At which strain along [010] under uniaxial stress does SiGe (Ama2) reach a mean nearest-neighbour distance of 2.3809 Å, within 0.0005 Å? I worked this out with MACE-MPA-0 calculations in MACE. The setup allows runs at -2, -1, 0, +1 and +2 %, but not at any other setting.

The first run, at 0 %, gave 2.3859 Å. With the current value too high, and given that stretching a crystal usually moves its atoms apart, the sensible next step was -1 %. It produced 2.3834 Å. From a linear estimate through the last two runs, the target should be at about -2.0 %. At -2 %, the nearest available setting, the result was 2.3809 Å. This lands close enough to the target of 2.3809 Å, and the search ended after three runs.

The table that follows lists the same runs again, in the order in which they were made.

```
strain (%)	mean nearest-neighbour distance (Å)
0	2.3859
-1	2.3834
-2	2.3809
```